The question is at which biaxial strain in the (0001) plane the volume per atom of Sn2TeSeS2 (P3m1) reaches 25.08 Å³, within 0.05 Å³. We answer it with PBE+D3(BJ) calculations in VASP. The available runs are at -2, -1, 0, +1 and +2 % only.

Run one, at -2 %: 24.55 Å³. We are too low at the moment. We know that stretching a crystal usually gives it more volume. That points to 0 %, which gives 25.09 Å³. That is inside the tolerance. No further runs are needed. If we interpolate, the exact value 25.08 Å³ falls at roughly -0.04 %.